### Search for the pressure at which LaIr3Si2 (P6/mmm) reaches a given mean nearest-neighbour distance

Goal: a mean nearest-neighbour distance of 2.556 Å for LaIr3Si2 (P6/mmm), within 0.002 Å, by varying the pressure. All runs use PET-MAD-S 1.6 in UPET. Runs are possible only at 0, 2.5, 5 and 7.5 GPa.

At 0 GPa, the first calculation gives 2.587 Å. The value is too high, and pressure usually brings the atoms closer together. The next setting is therefore 5 GPa, with a result of 2.565 Å.

Drawing a straight line through the last two runs puts the target at about 7.0 GPa. The run at 7.5 GPa, nearest to it, gives 2.555 Å. The result lies within the tolerance of the target, and the search stops after three runs.